I wanted to find which of 9 crystals of two elements has an elastic constant C11 of 272.16 GPa, within 10.00 GPa, calculating the elastic constant C11 for one candidate at a time with r2SCAN in the unnamed code. Earlier calculations provide the formation energy for all candidates. I list them here.

```
candidate,structure,formation energy (eV/atom)
Al2Co,antifluorite,-0.199
SnO2,fluorite,-1.589
PtAs,NiAs type,-0.268
CoCu,CsCl type,0.306
CoSi2,fluorite,-0.410
CeO2,fluorite,-3.717
YS,rock salt,-2.305
InAs,zinc blende,-0.395
PtBi,NiAs type,-0.277
```

Earlier results for crystals of two elements link the two properties: a higher formation energy mostly means a lower elastic constant C11. I pick the candidate accordingly.

I started with CoCu and obtained 35.25 GPa.

To bring the value up, I picked SnO2, with a lower formation energy (-1.589 eV/atom), and got 558.24 GPa.

The two latest results, joined by a straight line, point to a formation energy of roughly -0.552 eV/atom. I chose CoSi2, whose formation energy of -0.410 eV/atom is closest, and got 267.66 GPa.

This crystal is the one I was looking for.